### Determination of the biaxial strain in the (001) plane that yields a prescribed volume per atom in Hf2WMoO10 (Pm)

A sequence of runs with PBEsol in VASP 6.6.1 is carried out to identify the biaxial strain in the (001) plane at which the volume per atom of Hf2WMoO10 (Pm) equals 12.633 Å³ within 0.010 Å³. The settings considered here are restricted to -0.5, 0, +0.5 and +1 %.

Starting at 0 %, the calculation gives 12.722 Å³.

It is known that stretching a crystal usually gives it more volume. With the current value too high, the calculation was therefore repeated at -0.5 %, which yielded 12.636 Å³.

The result is therefore sufficiently close to the target of 12.633 Å³, and no further runs were needed.